Finding a target volume per atom among crystals that contain gallium

The task: among 11 crystals that contain gallium, find a crystal with a volume per atom of 12.5 Å³, within 0.6 Å³. GPAW with WC calculates one candidate after another.

The following table shows the mean atomic mass, known in advance for every candidate.

| candidate | structure | mean atomic mass (u) |
|---|---|---|
| MgGaNi2 | Heusler | 53 |
| Ga3SbAs2 | P3m1 | 80 |
| GaIr | CsCl type | 131 |
| AlGaB2As4 | P-42m | 52 |
| ScAlGa2N4 | P3m1 | 33 |
| LuGaO3 | R-3c | 59 |
| Ga2TeSe2 | I4_1md | 85 |
| GaAlAs2 | P4/mmm | 62 |
| AlGa2Sb2As | P3m1 | 81 |
| Ga3Sb2P | Imm2 | 81 |
| Ga3P2N | P3m1 | 48 |

The choice follows a trend from earlier results for crystals that contain gallium: those with a higher mean atomic mass mostly have a larger volume per atom. For Ga2TeSe2, the first candidate, the calculated volume per atom is 28.4 Å³. Too high, so we pick a crystal with a lower mean atomic mass, namely ScAlGa2N4 at 33 u. It yields 12.1 Å³. That matches the target of 12.5 Å³, and the search stops after two runs.